What strain along [100] under uniaxial stress gives Fe6CoNi2Pd (P4mm) the volume per atom we are after

You wanted to know what strain along [100] under uniaxial stress brings the volume per atom of Fe6CoNi2Pd (P4mm) to 12.000 Å³, give or take 0.008 Å³. I ran PET-OMat-S calculations in UPET to find out. We can run at -3, -1.5, 0, +1.5 and +3 %, but not at anything in between or beyond those.

The first run, at 0 %, gave 11.956 Å³.

Because stretching a crystal usually gives it more volume, a value that is too low tells you which side of the range to search. I therefore went to +3 % and got 12.028 Å³.

A straight line through the last two runs reaches the target at about +1.8 %. The nearest available setting is +1.5 %, which gave 11.994 Å³.

That falls within the tolerance, so no further runs were needed.